## ZrVCN (R3m): finding the strain along [0001] under uniaxial stress for a given uniaxial stress

Find the strain along [0001] under uniaxial stress that brings the uniaxial stress of ZrVCN (R3m) to -1.9 GPa within 0.4 GPa. Calculations use r2SCAN in VASP 6.6.1. Calculations can only be run at the following settings: -1, -0.5, +0.5 and +1 %.

Starting at -1 %, the calculation gives -4.3 GPa.

At present the value is too low. It is known that more stretching needs more tensile stress, so the search moves to +0.5 %. This gives 2.1 GPa.

A linear estimate from the last two runs puts the target near -0.44 %. We take the closest setting, -0.5 %, and obtain -2.1 GPa.

That lies within the tolerance, and the search is complete after three runs.

For reference, all of the runs are set out below in the order in which they were made.

\begin{tabular}{lr}
\hline
strain (\%) & uniaxial stress (GPa) \\
\hline
-1 & -4.3 \\
0.5 & 2.1 \\
-0.5 & -2.1 \\
\hline
\end{tabular}